## Worked example: searching crystals of space group P3m1 for a target isotopically pure lattice thermal conductivity at 300 K

Our goal is a crystal with an isotopically pure lattice thermal conductivity at 300 K of 18.7 W/(m K), allowing 1.0 W/(m K) either way. There are 12 crystals of space group P3m1 to choose from, and each calculation, done with PBEsol in VASP 6.6.1, covers one of them. Earlier calculations give the Debye temperature for each candidate, as listed here.

```
candidate	elastic Debye temperature (K)
MgCdHgTe3	154.7
Cd3TeS2	187.6
ScAlP2	293.6
AlGa2Sb2P	304.4
GaIn2P3	326.0
B3SbAsP	643.1
GaB2Sb3	327.5
AlIn2SbP2	269.4
ZnCdSeS	237.0
Al3Ga3Sb5As	272.5
InBSbP	352.9
MgZn3Se4	258.7
```

Among crystals of space group P3m1, a higher Debye temperature has mostly gone with a higher isotopically pure lattice thermal conductivity at 300 K in earlier results, which tells us where to look.

We start with Cd3TeS2, which gives 4.7 W/(m K). This is too low, so a crystal with a higher Debye temperature is chosen next: ZnCdSeS, with a Debye temperature of 237.0 K. It gives 10.4 W/(m K). Drawing a straight line through the last two points, we expect the target near a Debye temperature of 308.9 K. The closest candidate left is AlGa2Sb2P, at 304.4 K. Its result is 19.0 W/(m K). So this crystal is the one we were looking for.